# Search among lithium-doped crystals that contain nitrogen for a target change in volume per atom

A search was made among 9 lithium-doped crystals that contain nitrogen for a change in volume per atom of 0.340 %, within 0.070 %, with each candidate calculated in turn using r2SCAN in the unnamed code. Values of the distance to the site's neighbours for each candidate were available from earlier calculations and are listed in the following table.

```
candidate  crystal structure                      defect  mean distance to neighbours (Å)
NbN                  WC type  Li-doped, cell of 36 atoms                             2.29
GaN              zinc blende  Li-doped, cell of 32 atoms                             2.06
AlN              zinc blende  Li-doped, cell of 54 atoms                             2.05
Ge3N4                 P6_3/m  Li-doped, cell of 42 atoms                             1.91
ZnSiN2                 I-42d  Li-doped, cell of 32 atoms                             2.07
TiN                rock salt  Li-doped, cell of 32 atoms                             2.13
Zn3N2                   Ia-3  Li-doped, cell of 40 atoms                             2.13
InN                 wurtzite  Li-doped, cell of 36 atoms                             2.17
Si3N4                 P6_3/m  Li-doped, cell of 42 atoms                             1.89
```

Earlier work on lithium-doped crystals that contain nitrogen had shown a general tendency for a larger distance to the site's neighbours to accompany a smaller change in volume per atom, and the search followed this tendency. For Li-doped InN, the first candidate, the calculated change in volume per atom was -0.682 %. To raise the result, a candidate with a smaller distance to the site's neighbours was selected, namely Li-doped AlN (2.05 Å). It gave 0.645 %. A linear estimate based on the last two results gave a distance to the site's neighbours of about 2.08 Å. The candidate Li-doped ZnSiN2, with 2.07 Å, was closest and resulted in -0.092 %. As the value fell short of the target, the next candidate was Li-doped GaN, whose distance to the site's neighbours was smaller at 2.06 Å. The result was 0.384 %. This crystal matched the target of 0.340 %, and the search ended after four runs.